Using r2SCAN in VASP 6.6.1, the biaxial strain in the (10-10) plane was adjusted from run to run to bring the band gap of Mg5ZnO6 (P31m) to 3.65 eV, within 0.01 eV. The available settings are limited to 0, +1, +2 and +3 %.

At 0 %, the starting point, the result is 3.67 eV. The first run used a setting at one end of the available range, and its value was too high. Only settings on one side therefore remain, and the next is +2 %, which gives 3.57 eV. As the target is bracketed by 0 % and +2 %, a calculation at the intermediate setting +1 % follows, giving 3.65 eV. This meets the target within the tolerance, and the search finished after three runs.